Which biaxial strain in the (100) plane gives ZrO2 (Pca2_1) a minimum direct gap of 3.90 eV? The tolerance is 0.01 eV. Runs with PBE in the unnamed plane-wave code settle this. Runs are available only at the following settings: 0, +1, +2 and +3 %.

At +3 % the result is 3.76 eV. The first setting tried was the outermost one available. The value it produced was too low. Only one direction is left open. The next run uses +2 % and returns 3.90 eV. The result matches the target of 3.90 eV within the tolerance. The search stops after two runs.